In this exercise, the band gap of 9 crystals of three elements is calculated one at a time with r2SCAN in the unnamed code until one comes within 0.080 eV of 0.466 eV.

The mean atomic mass of each candidate is already known and is listed below:

<table>
<tr><th>candidate</th><th>mean atomic mass (u)</th></tr>
<tr><td>Ga2SbP (R3m)</td><td>73.0</td></tr>
<tr><td>YGa4N5 (C2/m)</td><td>43.8</td></tr>
<tr><td>HfMoSi4 (P4/mmm)</td><td>64.5</td></tr>
<tr><td>ScNiSb (half-Heusler)</td><td>75.1</td></tr>
<tr><td>BaNiO2 (Cmcm)</td><td>57.0</td></tr>
<tr><td>CaSO4 (F-43m)</td><td>22.7</td></tr>
<tr><td>SnTeO5 (Pnma)</td><td>46.6</td></tr>
<tr><td>Nb6PbSe16 (Amm2)</td><td>88.2</td></tr>
<tr><td>Sn2PbO4 (P4_2/mbc)</td><td>72.7</td></tr>
</table>

In earlier results for crystals of three elements, crystals with a higher mean atomic mass mostly show a smaller band gap. That is the rule used here to select candidates.

The search begins with Nb6PbSe16, whose band gap is 0.000 eV.

That is too low, so the next candidate should have a lower mean atomic mass: ScNiSb, with 75.1 u. It gives 0.357 eV.

Drawing a straight line through the last two results gives a mean atomic mass of about 71.1 u. The closest remaining candidate is Sn2PbO4, at 72.7 u, which gives 0.435 eV.

Since the result lies within the tolerance, the search is over and this crystal is the one sought.